### Crystals that contain gallium: search for a given band gap

The question was which of 15 crystals that contain gallium has a band gap of 0.78 eV, within 0.10 eV. We calculated the band gap for one candidate at a time with WC in SIESTA 5.4.2. The table below lists the mean nearest-neighbour distance of each candidate, taken from earlier calculations.

| candidate | structure | mean nearest-neighbour distance (Å) |
|---|---|---|
| Al3GaSb4 | P-43m | 2.6750 |
| Ga3As2P | Pmn2_1 | 2.4137 |
| Sc2GaN3 | I4/mmm | 2.1694 |
| Ga3InSb4 | P-43m | 2.6968 |
| Al3Ga3AsP5 | Cm | 2.3805 |
| LiGa2Pd | Heusler | 2.6514 |
| Al2GaInTe3Se | Immm | 2.8418 |
| GaIn5Sb5P | Cm | 2.6902 |
| GaAlN2 | Cm | 1.9097 |
| ZnGaPS | R3m | 2.3417 |
| Al2GaInO6 | Cm | 1.8946 |
| GaInN2 | R-3m | 2.2061 |
| GaAl3N4 | P-43m | 1.9069 |
| Ga4P3F3 | Cm | 2.1079 |
| ScGa3O6 | R3 | 1.9570 |

Earlier results had shown that, for crystals that contain gallium, the mean nearest-neighbour distance and band gap mostly move in opposite directions, a larger mean nearest-neighbour distance going with a smaller band gap. This informed the choice.

First calculated was Al2GaInTe3Se, with a band gap of 0.00 eV. Too low. The next candidate, LiGa2Pd, had a smaller mean nearest-neighbour distance of 2.6514 Å and came out at 0.00 eV. This was too low, so a crystal with a smaller mean nearest-neighbour distance came next: Ga3As2P, whose mean nearest-neighbour distance is 2.4137 Å. It gave 0.74 eV. The result was within the tolerance, and the search ended with this crystal.